**Choosing the share of Sb replaced by Bi for a desired volume per atom in V3Sb2 (R-3m)**

The aim of this search is to find the share of Sb replaced by Bi at which the volume per atom of V3Sb2 (R-3m) reaches 17.69 Å³, within 0.06 Å³. The question is answered with PBEsol calculations in GPAW. It should be kept in mind that the runs are restricted to the settings 0, 25, 50, 75 and 100 %.

The initial run is made at 100 % and gives 18.55 Å³. With the first run at an extreme setting and its value too high, all remaining choices lay on one side. Of these, 50 % was taken next. Its result was 17.72 Å³. This is within the tolerance, and the search ends here after two runs.